Which of 9 crystals that contain tungsten has a density of states near the Fermi level of 0.464 states/eV per atom, within 0.020 states/eV per atom? The density of states near the Fermi level is calculated with r2SCAN in VASP, one candidate at a time. The crystal structures had been relaxed beforehand with a different method, PBEsol. For all candidates the mean atomic mass is known in advance, as listed here.

| candidate | structure | mean atomic mass (u) |
|---|---|---|
| Hf2WC3 | I4/mmm | 96.14 |
| WSiSe5 | I4mm | 86.68 |
| TiRh2W | P4/mmm | 109.38 |
| TaWMoN3 | P-6 | 83.79 |
| WSiO4 | I-4m2 | 45.99 |
| ZrNb3WC5 | R3m | 61.38 |
| WMo | Imma | 139.90 |
| W2MoSi6 | I4/mmm | 70.24 |
| TaW | CsCl type | 182.39 |

Among crystals that contain tungsten, a higher mean atomic mass has in earlier results mostly gone with a higher density of states near the Fermi level. The search makes use of this.

First, WSiSe5 is calculated, giving 0.388 states/eV per atom. The result falls short of the target, so the search turns to a higher mean atomic mass. With Hf2WC3, whose mean atomic mass is 96.14 u, the value is 0.331 states/eV per atom. Against the rule of thumb, Hf2WC3 lies further from the target. Other factors besides the mean atomic mass evidently play a part, and the search goes on. Since the result is too low, WMo is chosen next for its higher mean atomic mass of 139.90 u. The result is 0.474 states/eV per atom. This lies within the tolerance of the target, and the crystal is the one looked for. The search ends after three runs.